The aim is to determine the pressure for which B2SbAs (R3m) attains a volume per atom of 15.516 Å³, within a tolerance of 0.050 Å³. The calculations are carried out in VASP with PBEsol. Calculations are available only at the following settings: 0, 2, 4 and 8 GPa.

Starting at 8 GPa, the value obtained is 14.883 Å³. So far the result is too low. It is known that pressure lowers the volume per atom. The search therefore moves to 2 GPa, which yields 15.539 Å³. This is close enough to the target of 15.516 Å³ to satisfy the tolerance. The search therefore ends, having required two runs.